The task is to find, among 12 crystals that contain magnesium, a crystal with a minimum direct gap of 3.33 eV, within 0.10 eV. Candidates are calculated one at a time with r2SCAN in Quantum ESPRESSO. Structural relaxation preceded these calculations and was carried out with PBE. Known values of mean atomic mass for all candidates are given below.

| candidate | structure | mean atomic mass (u) |
|---|---|---|
| MgSiN2 | R-3m | 20 |
| MgZn2CdO4 | P3m1 | 41 |
| MgZn3O4 | Cm | 36 |
| Mg2PBr | P3m1 | 40 |
| MgSiN2 | I-42d | 20 |
| MgZn3O4 | Pm | 36 |
| MgTi2O5 | Cmcm | 25 |
| MgCd3F8 | Immm | 43 |
| Mg2Zn2HgO5 | R3m | 46 |
| MgZn5O6 | P31m | 37 |
| MgSiP2 | Pna2_1 | 29 |
| MgZnCl4 | Cmmm | 39 |

As a guide, earlier data on crystals that contain magnesium show that the minimum direct gap is mostly smaller for those whose mean atomic mass is higher.

The search starts with MgZn3O4 (Cm), which gives 1.76 eV. The result is too low. The next candidate, MgSiP2, has a lower mean atomic mass (29 u) and gives 2.28 eV. With the result too low, the search turns to a lower mean atomic mass. MgTi2O5, with 25 u, gives 3.39 eV. This lies inside the tolerance, which identifies this crystal as the one sought.